Identification of a crystal with a specified substitution energy among point defects in crystals that contain aluminium

The search concerns which of 9 point defects in crystals that contain aluminium has a substitution energy of 2.5 eV to within 0.1 eV. Candidates are evaluated one by one using r2SCAN in the unnamed code. For each candidate, the distance to the site's neighbours obtained in earlier calculations is summarised in the table below.

```json
[
  {"candidate": "Cs2AlAgCl6", "crystal structure": "Fm-3m", "defect": "Sn-doped, cell of 40 atoms", "mean distance to neighbours (Å)": 2.610},
  {"candidate": "ZrAl3", "crystal structure": "I4/mmm", "defect": "Ti-doped, cell of 32 atoms", "mean distance to neighbours (Å)": 2.855},
  {"candidate": "Ti2Al2NiCu2Ir", "crystal structure": "P-4m2", "defect": "Cd-doped, cell of 32 atoms", "mean distance to neighbours (Å)": 2.672},
  {"candidate": "SrCaZr2Al8", "crystal structure": "R3m", "defect": "Ti-doped, cell of 48 atoms", "mean distance to neighbours (Å)": 3.178},
  {"candidate": "Al4GaInN6", "crystal structure": "Cm", "defect": "C-doped, cell of 48 atoms", "mean distance to neighbours (Å)": 2.001},
  {"candidate": "AlIn3B2Sb6", "crystal structure": "C222", "defect": "Ge-doped, cell of 24 atoms", "mean distance to neighbours (Å)": 2.152},
  {"candidate": "AlGa2AsP2", "crystal structure": "P3m1", "defect": "C-doped, cell of 24 atoms", "mean distance to neighbours (Å)": 2.022},
  {"candidate": "Zr2AlRh4Pb", "crystal structure": "R-3m", "defect": "Ta-doped, cell of 32 atoms", "mean distance to neighbours (Å)": 2.642},
  {"candidate": "AlPt3", "crystal structure": "P4/mbm", "defect": "Ga-doped, cell of 32 atoms", "mean distance to neighbours (Å)": 2.693}
]
```

The choice of candidates is guided by earlier results for point defects in crystals that contain aluminium, in which those with a larger distance to the site's neighbours mostly show a lower substitution energy.

Ti-doped ZrAl3 is calculated first and gives 0.5 eV.

Since this result is too low, a crystal with a smaller distance to the site's neighbours is selected next: Ge-doped AlIn3B2Sb6, with 2.152 Å, which gives 0.4 eV.

Against the rule of thumb, Ge-doped AlIn3B2Sb6 gives a value further from the target. The distance to the site's neighbours is therefore not the only relevant factor, and further candidates are examined. As the result is too low, C-doped Al4GaInN6 is calculated next, its distance to the site's neighbours of 2.001 Å being smaller. It yields 4.7 eV.

A linear estimate from the last two results puts the target near a distance to the site's neighbours of 2.078 Å. The nearest remaining candidate, C-doped AlGa2AsP2, with 2.022 Å, yields 2.5 eV.

With this value, the target of 2.5 eV is reached, and this crystal was taken as the answer after four runs.